Here we look for the biaxial strain in the (001) plane at which the volume per atom of K2SnBr6 (P4/mnc) equals 35.258 Å³, within 0.090 Å³, based on PBE calculations in VASP 6.6.1. Runs are available only at the following settings: -2.4, -1.2, 0, +1.2 and +2.4 %.

The first run, at 0 %, gives 35.510 Å³. Going to -1.2 % is the natural next step, because the value is too high and stretching a crystal usually gives it more volume. The run at -1.2 % gives 35.054 Å³. No setting meets the tolerance. The target of 35.258 Å³ lies between the results for -1.2 % and 0 %, but neither is close enough. The closest is -1.2 %, with 35.054 Å³. A straight line between the two results reaches 35.258 Å³ at about -0.7 %.